This section searches 10 crystals that contain nitrogen for a band gap of 0.8 eV, with a tolerance of 0.1 eV. The band gap is calculated for each candidate in turn, with PBE in Quantum ESPRESSO.

For each candidate, the mean atomic mass is already known:

```
candidate    structure  mean atomic mass (u)
TaNb3C2N2         C2/m                    64
ZrMoN2            R-3m                    54
HfTiCr2N4         P2/m                    48
Hf2TiN2            R3m                    87
Al2Ga2As2PN         Cm                    49
SrMgZnN2          P2/m                    41
Sc4In3N7           R3m                    44
ScInN2           Fd-3m                    47
Si3GeSn2N8          Pm                    36
Ti4CN3            Cmmm                    31
```

Earlier results for crystals that contain nitrogen show that those with a higher mean atomic mass mostly have a smaller band gap. This guides the choice of the next candidate.

For the first candidate, Al2Ga2As2PN, the result is 0.4 eV. The value falls short of the target. Next is SrMgZnN2, which has a lower mean atomic mass (41 u), and it gives 1.0 eV. A straight line through the last two results puts the target at a mean atomic mass of about 44 u. Among the crystals left, Sc4In3N7 comes nearest, at 44 u, and gives 0.8 eV. That matches the target of 0.8 eV, and the search stops with this crystal.